## Mean nearest-neighbour distance of Sr3HfTiO7 (I4mm) as a function of biaxial strain in the (110) plane

The workflow varies the biaxial strain in the (110) plane for Sr3HfTiO7 (I4mm). It stops when the calculated mean nearest-neighbour distance is within 0.002 Å of 2.111 Å. All runs use PBEsol in VASP. Calculations are restricted to the settings -2, -1, 0, +1 and +2 %.

Run one uses 0 %. It yields 2.123 Å.
The value so far is too high. Since stretching a crystal usually moves its atoms apart, the next setting is taken from the side this points to. That setting is −1 %. It gives 2.111 Å.
This meets the tolerance. The workflow ends the search.